Goal: find the biaxial strain in the (001) plane at which Ga3Au (Amm2) has a volume per atom of 17.805 Å³ (±0.040 Å³). All runs used PBEsol in the unnamed plane-wave code. Runs are only available at 0, +1.5, +3 and +4.5 %.

A first run at 0 % gives 17.601 Å³. Stretching a crystal usually gives it more volume. With the current value too low, that points to +3 %, and the run there gives 18.057 Å³.

A linear estimate from the last two runs points to about +1.3 %, so I ran the nearest setting, +1.5 %: 17.823 Å³. This is within the tolerance, and the search is done.